Here is our question. Which of 12 crystals of space group P6_3/mmc has a maximum atomic spin moment of 4.74 μB, within 0.20 μB? We calculate the maximum atomic spin moment for one candidate at a time, using PBE+U in VASP. For each candidate, the volume per atom has been calculated before. These values are collected below.

```
candidate	volume per atom (Å³)
Ba3NiOs2O9	13.9
EuCu9Ag2	14.9
Eu3Pd7BC	17.7
Gd3AlCu8	16.9
Rb3MnZn2F9	15.8
Ni2AgAuO4	12.0
GdZnGe	21.0
Cs3Mn2ZnF9	17.3
CaEu2Al3Ge3	24.1
Rb3CrGe2O7	16.0
EuMg2Cu9	15.3
Gd2NiAs2	21.5
```

For crystals of space group P6_3/mmc, a larger volume per atom mostly goes with a larger maximum atomic spin moment. Earlier results show this. It helps us pick the next candidate.

We start with GdZnGe. The calculation gives 6.93 μB. The value lies above the target. The next candidate should have a smaller volume per atom. Cs3Mn2ZnF9 has 17.3 Å³, and it gives 4.67 μB. This is the crystal we were looking for. The search stops here.